## Adjusting thickness of a film with (110) faces to obtain a given minimum direct gap for CsRbSnBr6 (F-43m)

This section determines the thickness of a film with (110) faces at which CsRbSnBr6 (F-43m) attains a minimum direct gap of 1.43 eV, within 0.01 eV, using PBE+D3(BJ) calculations carried out in SIESTA 5.4.2. Geometries were taken from an earlier relaxation with PBE. Calculations are available at 3.9, 7.9, 11.8 and 15.7 Å and at no other settings.

The search opens with a run at 11.8 Å, which gives 1.45 eV. With only one value, and that one above the target, the direction of the next step is not yet known. A run at 7.9 Å is therefore added, giving 1.67 eV. The last step went the wrong way, so the next run is placed on the other side, at 15.7 Å. It gives 1.43 eV. The run at 15.7 Å gives 1.43 eV, which meets the target. In all, three runs were needed.